Tuning the volume per atom of LaHfNO2 (I2_12_12_1) by strain along [010] under uniaxial stress

At what strain along [010] under uniaxial stress would the volume per atom of LaHfNO2 (I2_12_12_1) reach 14.08 Å³, within 0.01 Å³? Calculations with MACE-MPA-0 in MACE 0.3.16 were used to find out. Only a fixed set of settings was available for the simulations: -2, -1, 0, +1 and +2 %.

The search began at 0 %, which gave 13.98 Å³. With the current value too low, the search drew on a basic fact: stretching a crystal usually gives it more volume. Following it, the next run was made at +1 % and gave 14.03 Å³. Drawing a straight line through the two latest results suggested about +2.0 %. The nearest setting, +2 %, gave 14.08 Å³. That was close enough to 14.08 Å³, and the search ended after three runs.